For CdSe (wurtzite), the share of Se replaced by S is sought at which the lattice parameter b comes to 7.2183 Å, with a tolerance of 0.0200 Å. The runs are PET-OMAD-S calculations performed in UPET. Calculations can be carried out only at 0, 25, 50, 75 and 100 %.

The search begins at 25 %, where the value is 7.3760 Å.

The first result lies above the target, but the direction in which to proceed cannot be inferred from one run. At 50 %, the value is 7.2992 Å.

A straight line through the last two runs reaches the target at about 76 %. The nearest available setting, 75 %, gives 7.2225 Å.

This value meets the target of 7.2183 Å within the tolerance, and no further run is needed.